# The minimum direct gap of crystals of four elements and the search for a target value

This section asks which of 14 crystals of four elements reaches a minimum direct gap of 5.75 eV, to within 0.20 eV. Candidates are calculated one by one with r2SCAN in the unnamed plane-wave code.

The candidates are listed below together with their formation energy. Each value is taken from earlier calculations.

```
candidate           formation energy (eV/atom)
BaMg2Hg3O6 (C2/m)                       -1.659
Al2Ga2InN5 (Imm2)                       -0.881
HfSiGe2O8 (Pmmm)                        -2.400
Ba2ZnAsN (P2_1/m)                       -0.941
Cd2Pb3Te3Se2 (Cm)                       -0.467
ZnGa2SnN4 (I-42m)                       -0.348
MgH2SO5 (C2/c)                          -1.802
SrAlGaS4 (P4/nbm)                       -1.544
CsPH2O4 (P2_1/m)                        -1.959
NaMgAlSe3 (C2/c)                        -1.072
AlGa2AsP2 (C222_1)                      -0.563
CdAg2SnSe4 (I-42m)                      -0.415
Ba2GaSbO6 (P4/mmm)                      -2.387
ScGaP2O8 (P-4)                          -2.648
```

Earlier results for crystals of four elements show that those with a higher formation energy mostly have a smaller minimum direct gap. This guides the choice of candidates.

The search starts with CdAg2SnSe4, which gives 0.17 eV. A result that is too low calls for a lower formation energy. The candidate ScGaP2O8 has -2.648 eV/atom. It yields 5.72 eV. This crystal is therefore the one that was sought.